The question was which of 12 crystals that contain sodium would give a band gap of 5.28 eV, with a tolerance of 0.20 eV. Candidates were calculated one after the other with r2SCAN+D3(BJ) in VASP.

The table below gives the volume per atom for each candidate, taken from calculations made earlier.

| candidate | structure | volume per atom (Å³) |
|---|---|---|
| NaLiSi4N6 | Cm | 10.051 |
| NaZr2HO5 | Cm | 12.719 |
| Na2La2NCl5 | I4/mmm | 27.139 |
| Na4Ga4Se7S | P3m1 | 25.636 |
| Na2CaH2Cl2 | P4/mmm | 22.786 |
| NaSrIn3P4 | P-43m | 27.226 |
| Na2O | antifluorite | 13.455 |
| NaTi2HO5 | Cm | 11.137 |
| NaGaSeS | R3m | 19.748 |
| K3NaSe2O6 | P-3 | 16.630 |
| NaGaS2 | P-6m2 | 24.304 |
| Na2Ga2TeSe3 | P3m1 | 28.120 |

Among crystals that contain sodium, earlier results indicated that the band gap was mostly smaller where the volume per atom was larger. The search was guided by this.

The search began with NaZr2HO5. Its band gap was calculated as 3.22 eV. With the result too low, we chose NaLiSi4N6, whose volume per atom of 10.051 Å³ was smaller. Its calculation gave 5.39 eV. With this result close enough to 5.28 eV, the search among the crystals was complete.